At what share of Mg replaced by Cd does MgZnO2 (Pmmm) have a lattice parameter b of 4.52 Å, within 0.02 Å? Calculations with MACE-MPA-0 in MACE answer this. Of all possible settings, only 0, 33.3, 66.7 and 100 % are covered by calculations.

Starting at 0 % yields 4.30 Å. Too low a value at the very first setting, which lies at one end of the range, leaves settings on one side only. Of these, 66.7 % is tried next and gives 4.53 Å. With that, the result lies within the tolerance, and the search stops after two runs. By interpolation, the setting for exactly 4.52 Å is about 63.8 %.